Among 13 crystals that contain zinc, one with an effective electron mass of 0.138 mₑ is sought. The tolerance is 0.010 mₑ. Candidates are calculated one after another with LDA in SIESTA. These calculations start from structures relaxed with PBE. Previous calculations provide the band gap of all candidates. The table below lists them.

```
candidate   structure  band gap (eV)
ZnAl2Se4        I-42m           1.82
MgZn2O3            Cm           1.49
Zn3HgS4          P3m1           0.71
ZnIn2O4        spinel           1.08
ZnPbSeS           R3m           0.98
MgZnGa4O8       F-43m           2.59
Sc2ZnO4        spinel           2.93
HfZnCdGeO6         R3           2.26
NaZnHCl2         Pmmm           2.16
MgZn3O4          P3m1           1.25
CaZn2SnO4        C2/m           1.17
LiZnN           P-43m           0.80
ZnSi2SnO7          C2           2.84
```

For crystals that contain zinc, earlier results link band gap and effective electron mass. A higher value of one mostly comes with a higher value of the other. The choice of candidates follows this.

The search starts with NaZnHCl2. The result is 0.729 mₑ. The result is too high. So the search turns to a smaller band gap. The choice is Zn3HgS4, at 0.71 eV. Its result is 0.111 mₑ. The last two results define a straight line. It reaches the target at a band gap of about 0.77 eV. LiZnN is nearest among those left, at 0.80 eV, and it gives 0.144 mₑ. This value is close enough to the target. No further crystal is checked.